Finding the biaxial strain in the (001) plane that gives NiSi (Pnma) a chosen density

The question here is at which biaxial strain in the (001) plane the density of NiSi (Pnma) reaches 5.97 g/cm³, to within 0.01 g/cm³. We answer it with PBE calculations in VASP. We can run calculations at -1, 0, +1 and +2 % and at no other settings.

The search begins with a run at 0 %, giving 5.90 g/cm³. The value so far is too low. Since stretching a crystal usually lowers its density, the next run moves to -1 %, which gives 5.96 g/cm³. That is close enough to the target of 5.97 g/cm³, and the search stops after two runs.